Using VASP with PBE, we search for the share of O replaced by N at which AlGaO3 (C2/m) reaches a maximum gap near the Fermi level of 2.277 eV, within 0.050 eV. Calculations are available only at the following settings: 0, 5.56, 8.33 and 16.67 %.

The first run, at 8.33 %, gives 2.131 eV.

This is too low, and a single run does not show which way to go. So a second run is made at 16.67 %. It gives 1.964 eV.

A straight line through the last two runs reaches the target at about 1.0 %. The nearest available setting is 0 %, which gives 2.954 eV.

One of the runs at 0 % and 8.33 % is above the target and the other below, so 5.56 %, between them, comes next. It gives 2.255 eV.

This lies close enough to the target, and we stop here.